Finding a crystal with a given effective hole mass among crystals of four elements

The question is which of 12 crystals of four elements has an effective hole mass of 0.204 mₑ. A tolerance of 0.040 mₑ is allowed. Each candidate is calculated one at a time with LDA in VASP 6.6.1. The structures used here come from a relaxation with r2SCAN.

The minimum direct gap of every candidate is known from earlier calculations. It is shown below.

```
candidate	structure	minimum direct gap (eV)
BaSrTi2O6	Pmm2	2.0
Zn2AlAgTe4	I-42m	0.9
SrTiAl2O6	P4/mmm	0.8
LaAl2BiO6	R32	2.8
AlGa3In2N6	P31m	1.3
Cu2B2SeS3	C2	1.5
Zn4SiGeO8	P3m1	1.9
BaYSe2F	P4/mmm	1.6
MgZn2Te2Se	Cm	0.8
Sc3Ga2InN6	P3m1	1.5
LuYIn2O6	Imm2	2.1
SrTiAl2O6	R32	1.9
```

We limit the rule to crystals of four elements. For these, earlier results show that a larger minimum direct gap mostly means a larger effective hole mass. The next candidate is chosen accordingly.

1. The first calculation is for LuYIn2O6. It yields 1.311 mₑ.
2. Too high. The next candidate needs a smaller minimum direct gap. We take Zn2AlAgTe4, at 0.9 eV. The result is 0.194 mₑ.

This matches the target of 0.204 mₑ. The crystal sought is found after two runs.